The task is to find the pressure giving Si5Ge (P3m1) a lattice parameter a of 3.8442 Å, to within 0.0030 Å. Runs are done with PBE in VASP 6.6.1. Runs are possible only at 0, 1, 2, 3 and 4 GPa.

Run 1 at 0 GPa gives 3.8981 Å. So far the result is too high, and pressure usually shortens the lattice parameters. The search therefore moves to 1 GPa, giving 3.8832 Å. A straight line through the last two runs reaches the target at about 3.6 GPa. The nearest available setting, 4 GPa, gives 3.8427 Å. The target, 3.8442 Å, is met within tolerance. Search complete.

All runs described above, in the order made:

```
pressure (GPa)   a (Å)
0               3.8981
1               3.8832
4               3.8427
```